We used the unnamed code with PBE to work out which biaxial strain in the (001) plane gave GeSn (Fmmm) a volume per atom of 24.59 Å³, allowing 0.02 Å³ either way. Only the settings 0, +1.5, +3 and +4.5 % are admissible for the calculations.

To begin with we ran at 0 %, and the result was 24.13 Å³. At this point the value was too low. We knew that stretching a crystal usually gives it more volume, so we moved to +1.5 %, which gave 24.56 Å³. That step went the right way but not far enough, so we went further, to +3 %. It gave 24.64 Å³. We ran out of settings without a match. The neighbouring settings +1.5 % and +3 % bracketed 24.59 Å³, yet both results missed the tolerance. Of the two, +1.5 % came closest, at 24.56 Å³. Drawing a straight line between them put the target at roughly +2.1 %.